Crystals of space group P-3m1 screened by mean nearest-neighbour distance

Among 9 crystals of space group P-3m1, one is sought whose mean nearest-neighbour distance lies within 0.020 Å of 2.402 Å. Each candidate is calculated in turn with HSE06 in the unnamed code.

Known mean atomic mass of the candidates:

| candidate | mean atomic mass (u) |
|---|---|
| Ba3TiTa2O9 | 64.4 |
| HfCu2P2 | 73.5 |
| La2O3 | 65.2 |
| PdRu | 103.7 |
| IrRu | 146.6 |
| Al2AsP | 40.0 |
| InAu2Sn | 156.9 |
| Ba3Ti2TaO9 | 55.5 |
| NaLi3C2O6 | 13.7 |

The choice is guided by earlier results for crystals of space group P-3m1: in most of them, a higher mean atomic mass is accompanied by a larger mean nearest-neighbour distance. The search starts with InAu2Sn, which gives 2.828 Å. Since the value lies above the target, PdRu is chosen for its lower mean atomic mass of 103.7 u. Its result is 2.617 Å. The last two results, taken on a straight line, point to a mean atomic mass of about 49.5 u. The next candidate is therefore Ba3Ti2TaO9 (55.5 u), giving 2.161 Å. A straight line through the last two results puts the target at a mean atomic mass of about 81.0 u. Of the remaining candidates, HfCu2P2 (73.5 u) comes nearest, and it gives 2.389 Å. The crystal sought has thus been found, and the search is complete.